## Determination of the share of Se replaced by S at which GaSe (R3m) attains a given band gap

The question to be answered is at which share of Se replaced by S the band gap of GaSe (R3m) reaches 2.17 eV, within 0.02 eV. It is answered by calculations with HISS in the unnamed code. The calculations were performed on structures previously relaxed with r2SCAN+D3(BJ). Only a limited set of settings is available for the calculations, namely 0, 25, 50, 75 and 100 %.

A starting value of 2.65 eV is obtained at 100 %. The first run was made at the extreme setting, and the value obtained is too high. Only settings on one side remain, so 50 % is taken next. It gives 2.36 eV. A straight-line estimate from the last two runs gives approximately 17 %. The nearest possible setting, 25 %, is taken, and a value of 2.23 eV results. The change was in the right direction but too small. A run at 0 %, further along, yields 2.16 eV. This value is accepted, as it lies within the tolerance of the target.